### Dependence of the electron affinity of GaTe (single layer) on biaxial strain in its plane

The task is to locate the biaxial strain in its plane for which the electron affinity of GaTe (single layer) equals 3.76 eV, with a tolerance of 0.02 eV. All runs use HSE06 in VASP. Before these calculations, all structures had been relaxed using PBE. Calculations are available only at 0, +0.8, +1.6 and +2.4 %, so the question can be answered only for these settings.

At 0 %, the initial calculation yields 3.61 eV. Because the opening run at the extreme end of the range already produced a value below the target, the search could move in one direction only. At +1.6 % the result was 3.75 eV. Since the target of 3.76 eV is met within the tolerance, the search stops here.